At which pressure does the density of Mg3ZnCd4Te8 (I-4m2) come to 5.03 g/cm³, to within 0.01 g/cm³? This is answered here by MACE-MPA-0+D3(BJ) calculations using MACE. Runs are limited to the following settings: 0, 0.5, 1 and 1.5 GPa.

At 0 GPa, a value of 4.98 g/cm³ is obtained. A value that is too low has been obtained up to this point. Given that pressure raises the density, the next run is made at 1 GPa. The result is 5.09 g/cm³. From a straight line through the two latest points, the target is expected at about 0.45 GPa. A run at 0.5 GPa, the nearest possible setting, gives 5.04 g/cm³. The target of 5.03 g/cm³ is thus reached within the tolerance, and the search ends here.